Which of 12 crystals of space group C222 has a formation energy of −0.16 eV/atom, within 0.04 eV/atom? The formation energy is calculated with SevenNet-l3i5 in SevenNet, one candidate at a time.

The table lists the mean nearest-neighbour distance of each candidate, taken from earlier calculations.

| candidate | mean nearest-neighbour distance (Å) |
|---|---|
| In8CdPd | 2.83 |
| Sn5Pb3 | 3.11 |
| AuSn2Bi2 | 2.98 |
| AuHgGe8 | 2.64 |
| AuHgSn8 | 2.92 |
| HfTi3O8 | 1.96 |
| CoNiSn8 | 2.70 |
| NiPdSn8 | 2.75 |
| Zr2CoNi3Si4 | 2.38 |
| AuHgPb8 | 3.03 |
| ZrHf3Si8 | 2.67 |
| AlGaIn4Bi4P2 | 2.73 |

Previous results for crystals of space group C222 relate the two properties. Those with a larger mean nearest-neighbour distance mostly have a higher formation energy, and this directs the choice.

Starting with AuSn2Bi2, the result is −0.03 eV/atom. Since the value is too high, the search moves to a smaller mean nearest-neighbour distance. In8CdPd, with 2.83 Å, gives −0.13 eV/atom. This is the crystal sought. The search ends after two runs.